### Finding a given minimum direct gap among crystals that contain arsenic

Task: find which of 11 crystals that contain arsenic has a minimum direct gap of 2.840 eV, within 0.100 eV. Minimum direct gap calculated one candidate at a time with DD-RSH-CAM in VASP. Geometry from a prior relaxation with r2SCAN. Mean atomic mass of each candidate, already known:

| candidate | structure | mean atomic mass (u) |
|---|---|---|
| Al3CuAs2Se2 | P-4m2 | 56.53 |
| In4AsP3 | R3m | 78.39 |
| AsO2 | C2/c | 35.64 |
| Al3Ga3AsP5 | P3m1 | 43.33 |
| BaHfAs2O8 | P-3m1 | 49.47 |
| B5As4P | R3m | 38.47 |
| AlAs | zinc blende | 50.95 |
| Ga4AsP3 | R3m | 55.84 |
| MgSnAsP | I2_12_12_1 | 62.23 |
| MgSiAsP | I2_12_12_1 | 39.57 |
| B4AsP3 | R3m | 26.39 |

Earlier results for crystals that contain arsenic show that a higher mean atomic mass mostly goes with a smaller minimum direct gap. This guides the choice of candidates here.

Run 1, Ga4AsP3: minimum direct gap 2.303 eV. To bring the result up, AlAs is calculated next, with a lower mean atomic mass of 50.95 u. It gives 2.844 eV. This crystal fits. No further candidates checked.